Selecting from crystals with the cubic perovskite structure that contain oxygen by target Young's modulus

Calculations with LDA in Quantum ESPRESSO 7.5 are run on one candidate at a time to find which of 9 crystals with the cubic perovskite structure that contain oxygen has a Young's modulus of 349.18 GPa, within 4.00 GPa. Earlier calculations supply the volume per atom for the candidates, tabulated here.

| candidate | volume per atom (Å³) |
|---|---|
| SiPbO3 | 9.9 |
| KTaO3 | 12.4 |
| TaAgO3 | 11.9 |
| SrTiO3 | 11.4 |
| BaTaO3 | 13.3 |
| CaSiO3 | 8.9 |
| PbTiO3 | 11.7 |
| TiSnO3 | 11.5 |
| NaTaO3 | 11.9 |

The choice is guided by earlier results for crystals with the cubic perovskite structure that contain oxygen: where the volume per atom is larger, the Young's modulus is mostly lower.

First comes KTaO3. Its Young's modulus is 340.82 GPa. Below target. Next is TaAgO3, whose volume per atom is smaller, at 11.9 Å³. It returns 252.75 GPa. Contrary to the rule of thumb, the result for TaAgO3 moves away from the target, so the volume per atom is only a rough guide. The search continues. As the value is below the target, SiPbO3 is chosen next for its smaller volume per atom of 9.9 Å³. It yields 351.06 GPa. This crystal is the one sought, and the search ends.